Which strain along [001] under uniaxial stress gives Fe9CoPdPt (Pm) a mean nearest-neighbour distance of 2.4527 Å, to within 0.0005 Å? We find out by calculating with PBEsol in VASP 6.6.1. Here the calculations cover -1.6, -0.8, 0, +0.8 and +1.6 % and no other settings.

The first run, at -1.6 %, gives 2.4487 Å.

Right now we are too low. Here the physics helps: stretching a crystal usually moves its atoms apart. That points us to -0.8 %, which gives 2.4529 Å.

That falls inside the tolerance around the target, and we are done after two runs.